Matching the density of Sn6Te3Se2S (C2/m) to a goal through the biaxial strain in the (001) plane

At what biaxial strain in the (001) plane does the density of Sn6Te3Se2S (C2/m) come to 6.40 g/cm³, within 0.01 g/cm³? Calculations with LDA in CP2K answer this. The available settings are limited to -1, 0, +1 and +2 %.

Our first try is at +2 %, which gives 6.35 g/cm³.

Our current value is too low, and stretching a crystal usually lowers its density. The search therefore moves to +1 %, which gives 6.41 g/cm³. That is within the tolerance, so the search ends here.